**Crystals that contain arsenic screened by density**

Among 12 crystals that contain arsenic, a crystal with a density of 5.59 g/cm³, within 0.06 g/cm³, was sought. Candidates were calculated one after another with PBEsol in VASP 6.6.1.

For all candidates, the mean atomic mass had been known in advance:

| candidate | structure | mean atomic mass (u) |
|---|---|---|
| AlIn6As6P | Cm | 85.46 |
| AlInB4As2P4 | P-4m2 | 38.23 |
| In2AsBr3 | P4/mmm | 90.71 |
| Al4In2As5P | P3m1 | 61.93 |
| ScAs | zinc blende | 59.94 |
| ScAsO4 | I4_1/a | 30.65 |
| Ga2In4Sb3As3 | P3m1 | 99.06 |
| Sb2As2Te3S3 | Cm | 87.23 |
| Al3GaAs2N2 | Fmm2 | 41.07 |
| Al4Tl4SbAs3P4 | P3m1 | 87.24 |
| In2CuAsS2 | I-4m2 | 72.04 |
| TaWAs2 | Pmm2 | 128.66 |

In earlier results for crystals that contain arsenic, those with a higher mean atomic mass had mostly shown a higher density. The candidates were selected on this basis. In2AsBr3 was calculated first and gave 5.19 g/cm³. The value lay below the target. Ga2In4Sb3As3, with a higher mean atomic mass of 99.06 u, was calculated next and gave 5.57 g/cm³. This crystal met the tolerance, and the search stopped after two runs.